## Crystals of space group P6_3mc: selection by bulk modulus

To identify which of 10 crystals of space group P6_3mc had a bulk modulus of 195 GPa within 6 GPa, the candidates were calculated individually with PBE in VASP.

Values of the formation energy for each candidate were available from earlier calculations and are listed in the following table.

| candidate | formation energy (eV/atom) |
|---|---|
| SiC | -0.27 |
| Ga2InSb3 | -0.12 |
| Mg3Te2Se | -0.98 |
| TaSiC2 | 0.07 |
| SrIn2SbP | -0.51 |
| MgIn2SbP | -0.16 |
| CaIn2SbP | -0.48 |
| Ga2InAs3 | -0.28 |
| BaIn2SbP | -0.51 |
| HgZnTe2 | -0.29 |

The choice of candidates was guided by earlier results for crystals of space group P6_3mc, in which the bulk modulus was mostly higher where the formation energy was higher.

The first candidate was Ga2InAs3, whose bulk modulus came out as 55 GPa. To raise the result, a candidate with a higher formation energy was selected, namely TaSiC2 (0.07 eV/atom). It gave 199 GPa. This crystal matched the target of 195 GPa, and the search ended after two runs.